## Screening crystals of space group I-4m2 for a target minimum direct gap

Goal: among 8 crystals of space group I-4m2, find one with a minimum direct gap of 1.03 eV within 0.09 eV. The minimum direct gap is computed with LAK in VASP 6.6.1 for one candidate after another. Before these calculations, all structures had been relaxed with PBEsol.

The table below gives the known mean atomic mass of each candidate.

```
candidate	mean atomic mass (u)
Al2InSb3	89
Al2InAs3	66
Zn7Se2S5	55
Sc2GeTe2Se2	82
Be4CdSe5	54
ScGeSe2I	80
Al2InP3	44
In3Sb2As	110
```

Earlier results for crystals of space group I-4m2 show that those with a higher mean atomic mass mostly have a smaller minimum direct gap. This relation guides the choice among the candidates.

1. Starting with Zn7Se2S5, I obtain a minimum direct gap of 2.89 eV.
2. Since the result is above the target, I picked a crystal with a higher mean atomic mass: Sc2GeTe2Se2, at 82 u. It gives 0.64 eV.
3. From the last two runs, a straight line reaches the target at a mean atomic mass of about 77 u. I took ScGeSe2I (80 u), the nearest one left, and got 0.98 eV.

The result meets the target value 1.03 eV, so this is the crystal I was looking for.